**A step-by-step screen of crystals that contain tellurium for a wanted maximum zone-centre phonon frequency without LO shift**

Our question is which of 10 crystals that contain tellurium has a maximum zone-centre phonon frequency without LO shift of 239.1 cm⁻¹, allowing a tolerance of 7.0 cm⁻¹. We calculate the maximum zone-centre phonon frequency without LO shift with rVV10 in the unnamed plane-wave code, one candidate after another.

The table below gives the mean atomic mass of each candidate, a value we already know before the search begins.

| candidate | structure | mean atomic mass (u) |
|---|---|---|
| Zr4Te3Se3S2 | P3m1 | 87 |
| BiSb3Te2Se4 | Cm | 115 |
| PbAs2Te2S2 | R-3m | 97 |
| SnSb2Te4 | R-3m | 125 |
| Al2TeSe | R3m | 65 |
| ScInGe2Te5 | P3m1 | 105 |
| GaTe | C2/m | 99 |
| TiTeS | P3m1 | 69 |
| Sb2Te3 | R-3m | 125 |
| Y2Ge2Te5 | P-3m1 | 107 |

Earlier work on crystals that contain tellurium shows a trend that helps here, since a higher mean atomic mass tends to come with a lower maximum zone-centre phonon frequency without LO shift. Following this trend, we can pick the next candidate more sensibly.

To get started, we calculate Y2Ge2Te5 and obtain 181.3 cm⁻¹. The result is too low. Following our rule, we turn to PbAs2Te2S2, which has a lower mean atomic mass of 97 u, and obtain 238.7 cm⁻¹. This crystal therefore meets the target of 239.1 cm⁻¹ within the tolerance, and the search stops after two runs.